Which pressure gives LiF (rock salt) the wanted Debye temperature

The target is a Debye temperature of 938 K for LiF (rock salt), within 10 K, and the setting to find is the pressure. The runs used PET-OMAD-S in UPET 0.3.1. Settings other than 0, 5, 10, 15 and 20 GPa cannot be run.

I started at 0 GPa, which gives 754 K. With the first run at the limit of the range giving a value that was too low, every remaining setting lies on one side of it. Next in line was 5 GPa, which gave 776 K. Still short of the target in the right direction. A run at 10 GPa, further on, gives 855 K. From a straight line through the last two points, the target falls at about 15.3 GPa. At 15 GPa, the nearest setting, the result is 878 K. The value moved toward the target but did not reach it. At 20 GPa, further along, it is 944 K. That is close enough to 938 K, so no further runs are needed.